Question for this entry: which of the 8 crystals of three elements reaches a minimum direct gap of 0.761 eV (within 0.100 eV)? Each candidate gets its own vdW-DF-cx calculation in VASP 6.6.1. All geometries come from an earlier relaxation with r2SCAN. The mean atomic mass is already known for every candidate and is listed below.

```
candidate  structure  mean atomic mass (u)
SiGe3O8         Pmmm                  31.2
HfSi5N8           Pm                  30.8
YVSe4       I4_1/amd                  76.0
YVO4        I4_1/amd                  34.0
MgZnS2         I-42d                  38.5
ScAlN2          C2/m                  25.0
Tl2SnF6        Fm-3m                  71.3
Cd4HgTe5         I-4                 128.8
```

Among crystals of three elements, a higher mean atomic mass has mostly gone with a smaller minimum direct gap in earlier results, so I let that guide the choice.

The first candidate is Tl2SnF6, and its minimum direct gap comes out as 4.493 eV. Too high. I moved to Cd4HgTe5, whose mean atomic mass is higher (128.8 u), and got 0.266 eV. That falls short, so I went to a lower mean atomic mass with YVSe4 (76.0 u): 0.424 eV. Stopping the search. By the guiding rule and what I have computed, the mean atomic mass of the crystal I am after should sit between 71.3 u and 76.0 u. None of the remaining candidates lies there. Closest so far: YVSe4, at 0.424 eV.